# Crystals of space group Pmm2 that contain niobium: selection by density of states near the Fermi level

Target: density of states near the Fermi level of 1.3 states/eV per atom, tolerance 0.1 states/eV per atom, among 11 crystals of space group Pmm2 that contain niobium. Density of states near the Fermi level is computed per candidate, using PBEsol in VASP. For each candidate, mean nearest-neighbour distance is already known from earlier calculations:

| candidate | mean nearest-neighbour distance (Å) |
|---|---|
| Ti2TaNbSi4 | 2.58 |
| ZrNbGe2O6 | 1.99 |
| ZrHf2NbSi4 | 2.66 |
| NbCrSiC | 2.20 |
| Y2ScNb | 3.07 |
| NbMoSiC | 2.29 |
| NbWSiC | 2.30 |
| BaCaNb2O6 | 2.15 |
| ZrNbPb2O6 | 2.11 |
| Nb4AsP3 | 2.53 |
| TaNb3N4 | 2.19 |

The choice follows a trend seen before in crystals of space group Pmm2 that contain niobium. A larger mean nearest-neighbour distance there mostly means a higher density of states near the Fermi level. Run 1, ZrNbPb2O6: 0.3 states/eV per atom. Result too low. Next candidate Y2ScNb, mean nearest-neighbour distance 3.07 Å, larger than before. Result 1.2 states/eV per atom. The result is close enough to 1.3 states/eV per atom, so this crystal is the one. Search finished.